Which strain along [0001] under uniaxial stress gives Sr2N (R-3m) a Fermi velocity of 4.72 ×10⁵ m/s, to within 0.01 ×10⁵ m/s? This is determined by calculations with PW91 in VASP. Runs are possible at 0, +0.8, +1.6 and +2.4 % only.

A first calculation at 0 % yields 4.59 ×10⁵ m/s.

The value from the first run, taken at a range limit, is under the target. The search continues on the one open side with +1.6 %, which gives 4.72 ×10⁵ m/s. That meets the target of 4.72 ×10⁵ m/s. Search complete.